The question is at which strain along [110] under uniaxial stress the volume per atom of LaAlO3 (cubic perovskite) reaches 10.64 Å³, within 0.02 Å³. I answered it with PBEsol calculations in GPAW. The calculations can only be done at -3, -1.5, 0, +1.5 and +3 %. Any answer has to come from that set.

The first setting tried is +3 %, which gives 10.99 Å³. The current value is too high, and stretching a crystal usually gives it more volume. That makes 0 % the sensible next step. It gave 10.81 Å³. A straight-line fit to the last two runs points to about -2.8 %. The nearest setting is -3 %, with a result of 10.63 Å³. That sits within the tolerance of the target, so no further runs are needed. Total: three runs.